We are looking for a crystal with a formation energy of -0.40 eV/atom, within 0.03 eV/atom, among 8 crystals that contain tantalum. The formation energy of each candidate is calculated with PET-OMat-S in UPET, one by one.

Earlier calculations already give the mean nearest-neighbour distance of each candidate, as listed below.

| candidate | structure | mean nearest-neighbour distance (Å) |
|---|---|---|
| Ta4Al3Co8Ag | I4/mmm | 2.5234 |
| TaVN2 | P4/mmm | 2.1444 |
| Ti2Ta2CN | Cmmm | 2.0979 |
| TaWMoN3 | R3 | 2.2037 |
| Hf5TaN6 | P2/m | 2.2464 |
| Hf2TaSiC2 | P3m1 | 2.3301 |
| Hf5TaSi2C4 | P-3m1 | 2.3506 |
| Zr2TaCo2Si3 | Cmc2_1 | 2.4318 |

Earlier results for crystals that contain tantalum offer a useful guide: those with a larger mean nearest-neighbour distance mostly have a higher formation energy as well.

Ti2Ta2CN goes first, and its formation energy comes out at -0.84 eV/atom.

Since the value falls short, we look for a larger mean nearest-neighbour distance and choose Hf2TaSiC2, with 2.3301 Å. Its result is -0.81 eV/atom.

The result is below the target, so we turn to a crystal with a larger mean nearest-neighbour distance, namely Ta4Al3Co8Ag (2.5234 Å), which gives -0.24 eV/atom.

Drawing a straight line through the last two points suggests a mean nearest-neighbour distance of roughly 2.4691 Å. The nearest remaining candidate is Zr2TaCo2Si3 (2.4318 Å), which gives -0.79 eV/atom.

The trail ends here without a match. The pattern in the data points to a mean nearest-neighbour distance somewhere between 2.4318 Å and 2.5234 Å, but no candidate that is still untested lies in that range. Of the crystals we did try, Ta4Al3Co8Ag came nearest, with -0.24 eV/atom.